At which strain along [001] under uniaxial stress does the transverse strain of AlCo (CsCl type) reach 0.28 %, within 0.06 %? Calculations with PBEsol in Quantum ESPRESSO 7.5 answer this. Only the settings -2, -1, +1 and +2 % are available for runs.

The first run, at +2 %, gives -0.60 %. The value so far is too low. It is known that a crystal that is stretched in one direction usually shrinks across it. The next run therefore used -1 % and gave 0.31 %. This is within the tolerance, and the search ends.